# Screening crystals of space group Imm2 for a target formation energy

The aim was to identify, among 15 crystals of space group Imm2, a crystal whose formation energy is −0.8829 eV/atom to within 0.0800 eV/atom, with each candidate calculated in turn by LDA in SIESTA 5.4.2.

Earlier calculations provide the volume per atom for every candidate, as summarized below.

```
candidate,volume per atom (Å³)
MgCdHg3S5,24.037
Mo2TeS3,19.165
Au2GeTe3,30.106
GaIn2BiSb2,33.075
HfNbW2Mo2,17.013
Ga5Sb3P2,24.519
VW3S8,16.563
Si4GeC,16.783
CdHg4Se5,28.185
NbRhIr2O8,10.596
ZrHf2W2N5,10.699
Zn3Te2Se,25.972
Ga2InAsP2,22.267
Sb2CO5,12.520
Re3WTe8,24.422
```

In earlier results for crystals of space group Imm2, crystals with a larger volume per atom mostly had a higher formation energy as well, which guides the selection here.

For the first candidate, MgCdHg3S5, the calculation gives −0.6557 eV/atom. The value lies above the target, and the next candidate, Ga2InAsP2, has a smaller volume per atom of 22.267 Å³. It yields −0.3015 eV/atom. The value for Ga2InAsP2 departs further from the target, against the expected trend, so the volume per atom is evidently not the only factor. Being too high, this led us to a candidate with a smaller volume per atom, namely VW3S8 (16.563 Å³), for which the calculation gives −1.2092 eV/atom. On a linear estimate from the two most recent results, the target corresponds to a volume per atom near 18.613 Å³. The closest remaining candidate is Mo2TeS3, at 19.165 Å³. Its result is −0.9244 eV/atom. With this result, the search has found the crystal it was looking for, after four runs.